We want to find the pressure at which GaB5P2N4 (Amm2) has a minimum direct gap of 0.59 eV, within 0.02 eV. The runs are done with PBE+D3(BJ) in CP2K. Keep in mind that calculations are available only at 0, 1.5, 3 and 4.5 GPa, so the answer has to be one of these settings.

At 1.5 GPa, the first calculation yields 0.82 eV. Since the result lies above the target and a single run shows no trend, we add a run at 0 GPa. It gives 0.99 eV. A straight line through the last two runs reaches the target at about 3.5 GPa. The nearest available setting is 3 GPa, which gives 0.69 eV. From the last two runs, a linear estimate gives roughly 4.0 GPa. The closest available choice is 4.5 GPa, where we find 0.58 eV. That is within the tolerance, which ends the search after four runs.